### Selecting from crystals of space group R-3m that contain oxygen by band gap

The question is which of 12 crystals of space group R-3m that contain oxygen has a band gap of 2.14 eV, within 0.20 eV. The band gap is calculated for one candidate at a time with PBEsol in VASP. Listed below is the formation energy of every candidate, as obtained in earlier calculations.

```
candidate   formation energy (eV/atom)
Co4CuPt3O8                     −0.9362
Sn2NO                          −0.1918
ScAuO2                         −2.2835
K2Ni3SbO8                      −1.0246
LaOF                           −3.9299
YTaS2O2                        −2.0468
Rb2MgC2O6                      −1.9580
SrPb2P2O8                      −2.3139
FeO                            −0.9409
TiNbO4                         −2.7260
Zn2AlIn3O8                     −1.8338
ScAlCO                         −1.7693
```

The choice draws on earlier results for crystals of space group R-3m that contain oxygen: those with a higher formation energy mostly show a smaller band gap. For LaOF, the first candidate, the band gap comes out as 4.24 eV. Too high. Next comes SrPb2P2O8, whose formation energy is higher, at −2.3139 eV/atom, and its result is 3.95 eV. Since the result is above the target, the next candidate has a higher formation energy. The choice is K2Ni3SbO8 (−1.0246 eV/atom), which gives 0.00 eV. According to a straight line through the last two points, a formation energy of about −1.7231 eV/atom should meet the target. The closest remaining choice, ScAlCO at −1.7693 eV/atom, gives 0.32 eV. With the result too low, ScAuO2 is chosen for its lower formation energy of −2.2835 eV/atom. It yields 1.82 eV. After five runs, the screen ends without a match. Going by the results so far and the rule that guided the search, the wanted crystal should have a formation energy between −2.3139 eV/atom and −2.2835 eV/atom, yet none of the untried candidates falls in that range. The closest result was that of ScAuO2, with 1.82 eV.